We screen 10 crystals of space group P1 that contain sulfur for a longitudinal speed of sound of 4.135 km/s, within 0.060 km/s, calculating one candidate after another with PET-MAD-S 1.6 in UPET.

The mean atomic mass of each candidate is already known:

```
candidate     mean atomic mass (u)
AlTlCu2SeS3                   66.7
CdCu2SnSe2S2                  72.5
ZrZnCu2Se3S                   69.1
ZnCu2SiSe3S                   61.2
Ba2Se3S                       90.6
CdCu2GeS4                     55.0
SiGeSeS3                      46.0
AlInCu2SeS3                   55.5
Sn4Se7S                       88.3
AlGaCu2SeS3                   49.9
```

Among crystals of space group P1 that contain sulfur, a higher mean atomic mass has mostly gone with a lower longitudinal speed of sound in earlier results. The search uses this as a guide. The search begins with CdCu2GeS4, at 4.784 km/s. To lower the result, AlTlCu2SeS3 is chosen for its higher mean atomic mass of 66.7 u. It gives 4.472 km/s. The result is too high. Next is CdCu2SnSe2S2, whose mean atomic mass is higher (72.5 u), giving 4.166 km/s. The result meets the target of 4.135 km/s within tolerance, and the search ends with this crystal after three runs.